There are 11 crystals that contain aluminium to choose from, and the aim is a maximum zone-centre phonon frequency without LO shift of 776 cm⁻¹, within 20 cm⁻¹. Each candidate's maximum zone-centre phonon frequency without LO shift is computed separately at the PET-OMat-S level in UPET.

The table below gives the mean atomic mass of each candidate, which is known in advance.

```
candidate	mean atomic mass (u)
Y2AlGaP4 (Cm)	50
Al2GaAs2P (Cm)	51
TiAlRh2 (P4/mmm)	70
Al2CuPt (P4mm)	78
Al5Ga2InN8 (P-42m)	31
ZrHfAlNi (F-43m)	89
Al3Ni2 (P-3m1)	40
AlNi6Bi (Pmm2)	74
AlB2Sb2As (P3m1)	61
TaNbAl2O8 (Cm)	38
Al4Co3 (Cm)	41
```

Earlier results for crystals that contain aluminium show that those with a higher mean atomic mass mostly have a lower maximum zone-centre phonon frequency without LO shift, and this guides the choice of candidate.

The first candidate is ZrHfAlNi, whose maximum zone-centre phonon frequency without LO shift comes out at 257 cm⁻¹. As the result falls short of the target, the next candidate should have a lower mean atomic mass. Al4Co3, with 41 u, yields 386 cm⁻¹. To raise the result, a candidate with a lower mean atomic mass is needed, and Al5Ga2InN8 (31 u) is calculated next, giving 772 cm⁻¹. As the value lies within the tolerance of the target, this crystal is the one sought, found after three runs.